This search uses PET-OMAD-S+D3(BJ) in UPET to find out at which pressure the density of HfTiO4 (I-4m2) comes to 6.8 g/cm³, within 0.1 g/cm³. The available settings are limited to 0, 5, 10 and 15 GPa.

The search opens with a run at 0 GPa. The result is 6.5 g/cm³. 5 GPa comes next, because the value is too low and pressure raises the density. This run gives 6.6 g/cm³. Drawing a straight line through the last two results puts the target near 15.0 GPa. We run the nearest available setting, 15 GPa, and get 7.0 g/cm³. Using a straight line through the two latest runs, the estimate is about 10.0 GPa. The nearest setting available is 10 GPa. Result: 6.8 g/cm³. That is within tolerance of the target, so the search stops here after four runs.